The question was at which share of Ag replaced by Pd the longitudinal speed of sound of Ag (fcc) comes to 3.92 km/s, within 0.04 km/s. We answered it with PBEsol calculations in VASP. Only the settings 0, 25, 50, 75 and 100 % can be computed.

The first run, at 25 %, gave 4.14 km/s. Since one run alone gives no direction and the value was too high, a second run followed at 0 %. It yielded 3.92 km/s. This lies within the tolerance of the target value. No further runs are needed.